An extinction coefficient at 589 nm of 0.269, within 0.010, was sought among 8 crystals that contain oxygen by calculating one candidate at a time with TM in VASP 6.6.1. Earlier calculations have provided the band gap for each candidate. These values are given below.

| candidate | structure | band gap (eV) |
|---|---|---|
| GeSiO3 | cubic perovskite | 2.40 |
| HfGeO3 | cubic perovskite | 1.45 |
| GeSnO3 | cubic perovskite | 1.75 |
| TiGeO3 | cubic perovskite | 1.99 |
| ZrGeO3 | cubic perovskite | 1.36 |
| ZrTiPb2O6 | P4/mmm | 1.73 |
| Sr2ZrTiO6 | P4/mmm | 1.95 |
| Ca2ZrTiO6 | P4/mmm | 1.82 |

The selection was guided by earlier results for crystals that contain oxygen, in which a larger band gap is mostly accompanied by a lower extinction coefficient at 589 nm.

The search was begun with GeSiO3, for which 0.000 was obtained.

As the value fell short of the target, ZrTiPb2O6, whose band gap is smaller at 1.73 eV, was calculated next and gave 0.005.

Too low a result led to the choice of a crystal with a smaller band gap, namely ZrGeO3 (1.36 eV), which yielded 0.270.

The result matches the target of 0.269, and the search among the crystals was ended.